**Searching among films that contain oxygen for a set value of ionisation energy**

The goal is to find, among 12 films that contain oxygen, a crystal with an ionisation energy of 7.001 eV. A deviation of 0.200 eV is accepted. The ionisation energy of each candidate is computed separately with HSE06 in VASP. Earlier calculations provide one mean nearest-neighbour distance per candidate. The table lists these values.

| candidate | crystal structure | film | mean nearest-neighbour distance (Å) |
|---|---|---|---|
| GaSiO3(11-20) | P-31m | 9.4 Å | 1.756 |
| SrGeTeO6(11-20) | P312 | 10.2 Å | 1.917 |
| LiInSi2O6(001) | C2/c | 7.6 Å | 1.680 |
| SnO2(101) | rutile | 8.0 Å | 2.020 |
| CaAl2O4(010) | P2_1/m | 9.4 Å | 1.933 |
| TaNO(110) | P2_1/c | 10.5 Å | 1.982 |
| In2O3(0001) | R-3c | 9.7 Å | 2.073 |
| NbAlO4(010) | P2_12_12 | 7.4 Å | 1.856 |
| SiGeN2O(010) | Cc | 11.3 Å | 1.677 |
| La2O3(10-11) | P-3m1 | 8.9 Å | 2.280 |
| ZrGeO4(101) | I4_1/a | 4.4 Å | 1.788 |
| KTlO(010) | C2/m | 5.4 Å | 2.331 |

Among films that contain oxygen, a larger mean nearest-neighbour distance mostly goes with a lower ionisation energy. The search uses this rule to choose the next candidate.

The search begins with ZrGeO4(101), which gives an ionisation energy of 8.098 eV. The result exceeds the target. So we choose SrGeTeO6(11-20), whose mean nearest-neighbour distance is larger at 1.917 Å. Its result is 7.952 eV. The target is lower than this result. A candidate with a larger mean nearest-neighbour distance is therefore chosen. SnO2(101), at 2.020 Å, gives 8.259 eV. The result for SnO2(101) moved away from the target, against the rule of thumb. So mean nearest-neighbour distance is not all that counts. A larger mean nearest-neighbour distance is needed, and La2O3(10-11) (2.280 Å) is calculated next, returning 2.957 eV. From a linear estimate through the last two points, the target lies at a mean nearest-neighbour distance of about 2.082 Å. In2O3(0001), at 2.073 Å, comes closest and returns 7.076 eV. This crystal fulfils the target of 7.001 eV. The search is complete.